Calculations with PBE+D3(BJ), run in VASP, were set up to find the biaxial strain in the (0001) plane at which the volume per atom of Ga3InTe4 (P3m1) reached 32.577 Å³, give or take 0.100 Å³. Only a fixed set of settings was available for the simulations: 0, +1.5, +3 and +4.5 %.

A first calculation at 0 % yielded 31.217 Å³.

With the current value too low, the search drew on a basic fact: stretching a crystal usually gives it more volume. Following it, the next run was made at +1.5 % and gave 31.876 Å³.

According to a linear estimate from the last two points, the target lay at about +3.1 %. The run at +3 %, the nearest setting, gave 32.520 Å³.

This result fell within the tolerance, so no further runs were needed. In all, the search took three runs.